### The volume per atom of TiClO (Pmmn) as a function of strain along [010] under uniaxial stress

The study seeks the strain along [010] under uniaxial stress at which TiClO (Pmmn) has a volume per atom of 16.045 Å³, within 0.008 Å³. We run rev-vdW-DF2 in CP2K 2026.2 to find it. Runs are available at -2.25, -1.5, -0.75 and 0 % and at no other setting.

The first run, at 0 %, gives 16.104 Å³. The value so far is too high. Since stretching a crystal usually gives it more volume, the search moves to -1.5 %, which gives 15.994 Å³.

From the last two runs, a linear estimate puts the target at about -0.80 %. The run at -0.75 %, the nearest available setting, returns 16.047 Å³. This falls inside the tolerance, and no further run is needed.